**Searching crystals that contain arsenic for a given band gap**

Among 15 crystals that contain arsenic, which one has a band gap of 5.34 eV, within 0.10 eV? I find out with HSE06@PBE calculations in GPAW 26.7.0, one crystal at a time. Before these calculations, I relaxed the crystal structures with a different method, PBEsol.

The mean atomic mass of each candidate is already known and listed below.

```
candidate              mean atomic mass (u)
LiAsSe2 (C2/m)                           60
Mg3AsH3 (Pm-3m)                          22
Al2GaAs3 (Cc)                            58
Ag6AsPS6 (R3)                            68
PbSbAsO6 (P312)                          56
CaAs2O6 (P-31m)                          32
B2SbAs (P-4m2)                           55
AlGa7As8 (P3m1)                          70
In2AsP (Ama2)                            84
AgAsS2 (R-3)                             62
BiAsS4 (I4_1/a)                          69
LiMgAs (half-Heusler)                    35
GaBAs2 (R3m)                             58
Al2BAs2P (I-4m2)                         41
Sr4As2O (I4/mmm)                         74
```

To pick candidates, I rely on what earlier results show for crystals that contain arsenic: those with a higher mean atomic mass mostly have a smaller band gap. My first calculation is for In2AsP, which gives 0.77 eV. Too low. The next candidate should have a lower mean atomic mass, so I pick CaAs2O6 (32 u), which gives 5.38 eV. So this crystal is the one I wanted, and I stop here.